Which of 12 crystals of space group P4/mmm comes to a maximum zone-centre phonon frequency without LO shift of 209.1 cm⁻¹, within 10.0 cm⁻¹? Calculations with PET-OMat-S in UPET 0.3.1, made one candidate at a time, answer this.

The table below lists the volume per atom of each candidate, taken from earlier calculations.

| candidate | volume per atom (Å³) |
|---|---|
| Y2Sc5GaN8 | 12.233 |
| Mn2HgSi | 14.230 |
| Zn2CrAu | 15.366 |
| Cu4As2S | 17.109 |
| Ba2TaAlSe6 | 26.893 |
| TiNb3CN3 | 10.833 |
| Lu6AlGaC2 | 21.150 |
| Mn2CdSi | 14.030 |
| Al6PtRh4Ir | 13.758 |
| MnFe2Co3 | 10.975 |
| V2FeAu | 14.011 |
| GeSnTeS | 26.921 |

In earlier results for crystals of space group P4/mmm, those with a larger volume per atom mostly had a lower maximum zone-centre phonon frequency without LO shift. I relied on this when choosing the next candidate.

I began with GeSnTeS, which gave 109.5 cm⁻¹. As the result was below the target, the next candidate needed a smaller volume per atom. Lu6AlGaC2, with 21.150 Å³, gave 538.6 cm⁻¹. From the last two results, a linear estimate pointed to a volume per atom of about 25.581 Å³. Among the remaining candidates, Ba2TaAlSe6 was closest, with 26.893 Å³, and its result was 210.6 cm⁻¹. Its value matches the target of 209.1 cm⁻¹ within the tolerance, so this is the crystal I was looking for.